## A target transverse speed of sound among crystals of space group Cm

A transverse speed of sound of 3.07 km/s, to within 0.06 km/s, is wanted from among 9 crystals of space group Cm. The transverse speed of sound is worked out in MACE with MACE-MPA-0, one crystal at a time. The volume per atom of every candidate is already known from earlier calculations. The values are these.

```
candidate      volume per atom (Å³)
CaMg5Se6                     28.372
Sc2SiGeO7                    12.348
AlGaCd3SnO8                  13.029
VMoGe3As                     15.313
Mg5ZnAl3GaO12                11.043
MgCd2CoO4                    14.549
GdAl2GaO6                    11.790
Zr3Ti3WN7                    10.886
NiCu4Ag                      12.841
```

Earlier results for crystals of space group Cm show that those with a larger volume per atom mostly have a lower transverse speed of sound. This guides the choice here, though the rule is drawn from crystals of space group Cm only. The first candidate is Sc2SiGeO7, with a transverse speed of sound of 4.02 km/s. Above the target, so the search moves to a larger volume per atom. VMoGe3As, with 15.313 Å³, gives 3.30 km/s. Since the value is too high, CaMg5Se6 is chosen for its larger volume per atom of 28.372 Å³. Its result is 2.20 km/s. The search has come to an end with no match for 3.07 km/s. Judging by the results and the rule behind the search, the volume per atom ought to be between 15.313 Å³ and 28.372 Å³. None of the untried candidates sits in that band. Of those tried, VMoGe3As was nearest, with 3.30 km/s.